Calculations with PET-OMAD-S+D3(BJ), performed in UPET 0.3.1, are used to locate the strain along [001] under uniaxial stress at which YSc2Ga2N5 (Imm2) has a transverse strain of 0.18 %, within 0.04 %. Calculations are available only at the following settings: -1.6, -0.8, +0.8 and +1.6 %.

A first calculation at +1.6 % yields -0.35 %. It is well established that a crystal that is stretched in one direction usually shrinks across it. As the current result was too low, the setting -0.8 % was the sensible next choice, and it returned 0.18 %. The value is acceptably close to 0.18 %, and no further runs are required.